Which biaxial strain in the (110) plane gives CaO (rock salt) a band gap of 4.51 eV, allowing 0.01 eV? The answer comes from calculations with HLE17, run in VASP 6.6.1. Before these calculations, all structures were relaxed with a different method, HSE06. Runs can only be done at -3.6, -2.4, -1.2 and 0 %. Nothing in between is available.

We start at -2.4 % and obtain 4.42 eV. The first value lies below the target. Which way to move is not yet known, so a second run follows at -3.6 %, with 4.37 eV. Joining the last two results by a straight line gives about -0.2 % for the target. At 0 %, the nearest setting, the result is 4.51 eV. The target of 4.51 eV is met within the tolerance, and the search finishes after three runs.

The following table summarizes every run so far, in chronological order.

| strain (%) | band gap (eV) |
|---|---|
| -2.4 | 4.42 |
| -3.6 | 4.37 |
| 0 | 4.51 |